Which of 10 crystals of space group R3m that contain nitrogen has a band gap of 0.9 eV, within 0.1 eV? The band gap is calculated with r2SCAN+rVV10 in VASP for one candidate at a time. Before these calculations, all structures were relaxed with r2SCAN. Each candidate's mean atomic mass is known in advance and appears in the following table.

| candidate | mean atomic mass (u) |
|---|---|
| Ga2PN | 46.1 |
| AlGa4P4N | 44.4 |
| Sc3AlInN5 | 34.7 |
| InB4N5 | 22.8 |
| Al2Ga3N5 | 33.3 |
| HfWCN | 97.1 |
| YSc2Ga2N5 | 38.8 |
| YSc3InN5 | 40.9 |
| AlB4N5 | 14.0 |
| TiNb3CN3 | 47.6 |

Within crystals of space group R3m that contain nitrogen, earlier results link a higher mean atomic mass to a smaller value of band gap in most cases. The candidates are chosen accordingly. For AlB4N5, the first candidate, the calculation gives 3.4 eV. To bring the value down, the next candidate is TiNb3CN3, with a higher mean atomic mass of 47.6 u. Its result is 0.0 eV. From a linear estimate, the target corresponds to a mean atomic mass of about 38.7 u. The search continues with YSc2Ga2N5, whose mean atomic mass of 38.8 u is nearest, and obtains 0.9 eV. With this result the search for a crystal matching 0.9 eV is complete.